### The strain along [0001] under uniaxial stress at which Al4InAs3P2 (R3m) attains a prescribed band gap

Calculations with PBEsol in Quantum ESPRESSO are used to find the strain along [0001] under uniaxial stress at which the band gap of Al4InAs3P2 (R3m) matches 0.704 eV, with a tolerance of 0.005 eV. Runs were possible at -1, 0, +1 and +2 % only, and the discussion below is confined to these settings.

A first run is made at 0 %, yielding 0.688 eV. The value lies below the target. To establish the direction of the dependence, the calculation is repeated at +2 %, where the result is 0.614 eV.

As the last step proved to be in the wrong direction, the search turns to -1 %, on the other side, where the value is 0.714 eV. The search ends without a setting that meets the tolerance. The settings -1 % and 0 % are adjacent, and their results enclose the target of 0.704 eV, but both lie outside the permitted deviation. The closest result is that of -1 %, namely 0.714 eV. Interpolating linearly between the two gives an estimate of about -0.6 %.